The biaxial strain in the (001) plane at which PbSe (rock salt) reaches a given volume per atom

We look for the biaxial strain in the (001) plane that brings the volume per atom of PbSe (rock salt) to 29.1 Å³. A deviation of 0.1 Å³ is allowed. The method is PET-MAD-S 1.6, in UPET 0.3.1. The available settings are -2, -1, 0, +1 and +2 %, and no others.

The first run is at 0 %. It gives 29.6 Å³.

The result is too high. Recall that stretching a crystal usually gives it more volume. We therefore try -1 % and get 29.1 Å³. The value lies within the tolerance, so we stop.